## Tuning the lattice parameter c of PtSnS4 (P2/m) by pressure

The aim is to find the pressure that brings the lattice parameter c of PtSnS4 (P2/m) to 6.2412 Å, within 0.0020 Å. Each run is a PBE+D3(BJ) calculation in VASP. For reference, the available settings are 0, 1, 2 and 4 GPa, and no others.

Starting at 0 GPa, the calculation gives 6.2507 Å.

So far the result is too high, and pressure usually shortens the lattice parameters. The search therefore continues with 1 GPa, and the value becomes 6.2417 Å.

That is close enough to the target of 6.2412 Å, and the search stops here.